Target: minimum direct gap of 5.7 eV, within 0.2 eV, among 13 crystals that contain silicon. Method r2SCAN, program GPAW, one candidate per run.

From earlier calculations, the formation energy is available for every candidate. These values are tabulated below.

```
candidate,structure,formation energy (eV/atom)
Hf2Si3C5,P3m1,-0.197
TiSiO4,P-3m1,-2.972
Si5Ge2PbC4,R3,0.338
Si3CO8,P3m1,-2.261
Mg2Si,antifluorite,-0.209
MgSiO3,C2/c,-3.009
SiGe2,C2/c,0.011
Si5Ge7P16,P1,0.070
Si4Ge6SnPb,Pm,0.095
TiSi2GeO8,Imm2,-2.615
Si2Ge2Sn,Cm,0.072
Ca3SiO,Pm-3m,-1.623
SiGeSn2O8,Cmm2,-2.023
```

In earlier results for crystals that contain silicon, the minimum direct gap is mostly smaller where the formation energy is higher. This was taken as a guide for the search among crystals that contain silicon.

1. The first candidate is TiSiO4. Its minimum direct gap comes out as 3.8 eV.
2. This is too low, so a crystal with a lower formation energy is taken next: MgSiO3, with −3.009 eV/atom. It gives 5.7 eV.

With this result the search ends, since this crystal is the one being looked for.